The goal is to find the thickness of a film with (001) faces that brings the band gap of SnO2 (Fd-3m) to 2.646 eV, with a tolerance of 0.006 eV. Each run is an HSE06@PBE calculation in GPAW 26.7.0. All calculations start from structures relaxed beforehand with r2SCAN. You can only run the calculation at the following settings: 4.5, 6.7, 9 and 11.2 Å.

The first run, at 4.5 Å, gives 2.827 eV. With 9 Å, the next run gives 2.665 eV. This is the only direction left, because the first run used the last setting at one end of the range and its value was too high. This is an improvement, but not yet enough, so we continue to 11.2 Å and get 2.650 eV. That is close enough to the target of 2.646 eV, and we stop after three runs.